Among 12 crystals that contain cadmium, we look for a mean nearest-neighbour distance of 1.97 Å, within 0.02 Å. One candidate at a time, PBEsol calculations in VASP give the mean nearest-neighbour distance. For each candidate we already know the mean atomic mass, as listed below.

| candidate | mean atomic mass (u) |
|---|---|
| Cd3Cu5 (Pmm2) | 81.9 |
| Cd2Ge2BiAs2P (C2) | 95.0 |
| Zn3CdS4 (Amm2) | 54.6 |
| ZnCdSe2 (Pmc2_1) | 83.9 |
| HfIn2CdO6 (P-6m2) | 61.7 |
| CdSiAsP (I2_12_12_1) | 61.6 |
| Zn2CdSeS2 (I-4m2) | 64.4 |
| CdSnPbS3 (I4mm) | 89.1 |
| Cd5PbS6 (P3m1) | 80.1 |
| Mg2ZnCdTeSO2 (Pm) | 52.3 |
| Cd4Hg2Te5Se (P3m1) | 130.6 |
| Ti3Cd2O8 (R-3m) | 38.2 |

We choose candidates using a trend from earlier results for crystals that contain cadmium: where the mean atomic mass is higher, the mean nearest-neighbour distance is mostly larger.

The first candidate is CdSnPbS3, and its mean nearest-neighbour distance comes out as 2.65 Å. This is too high, so we move to a crystal with a lower mean atomic mass: Ti3Cd2O8, with 38.2 u. It gives 1.98 Å. This is the crystal we look for, and no further candidates are needed.